### Search over biaxial strain in the (0001) plane for a target minimum direct gap of PbS (P6_3mc)

The question addressed was at what biaxial strain in the (0001) plane the minimum direct gap of PbS (P6_3mc) would be 1.538 eV, with a tolerance of 0.009 eV. It was answered by a series of r2SCAN0 calculations in VASP. Structural relaxation had been carried out separately, with r2SCAN+rVV10, prior to these calculations. Only the settings -2, -1, 0, +1 and +2 % were accessible to the calculations.

The search began at 0 %, where the result was 1.637 eV. The value was above the target. To establish the direction of change, a second run was made at -2 %, and it gave 1.869 eV. Drawing a straight line through the two most recent results gave an estimate of about +0.9 %. At +1 %, the nearest setting available, the value was 1.566 eV. Although the previous step moved towards the target, it fell short, and a run at +2 % followed. The result was 1.522 eV. Between the neighbouring settings +1 % and +2 % the value passed the target of 1.538 eV, yet both results remained outside the tolerance. Setting +2 % gave the closest value, 1.522 eV, and a straight line through the two results reached the target near +1.6 %.